At what biaxial strain in the (111) plane does the density of Cr2CoO4 (spinel) reach 5.30 g/cm³, within 0.01 g/cm³? Calculations with r2SCAN in VASP 6.6.1 answer this question. Only the settings -2.25, -1.5, -0.75 and 0 % can be computed.

Starting at 0 %, we obtain 5.20 g/cm³. The value so far is too low. It is known that stretching a crystal usually lowers its density. The next setting is therefore −0.75 %, on the side this points to. It gives 5.25 g/cm³. The last two runs define a straight line. It meets the target at roughly −1.50 %, so the next run is at −1.5 %. The value is 5.29 g/cm³. The tolerance is satisfied. The search therefore ends.